We look for the pressure that brings the density of Ca2TaBiO6 (P2_1/c) to 7.62 g/cm³, with a tolerance of 0.04 g/cm³, using PBEsol calculations in VASP. Calculations can only be run at the following settings: 0, 4, 8 and 16 GPa.

The first run, at 4 GPa, gives 7.07 g/cm³.

At this stage the value is too low. We know that pressure raises the density, so we move to 16 GPa and obtain 7.63 g/cm³. That is within the tolerance, so the search finishes after two runs.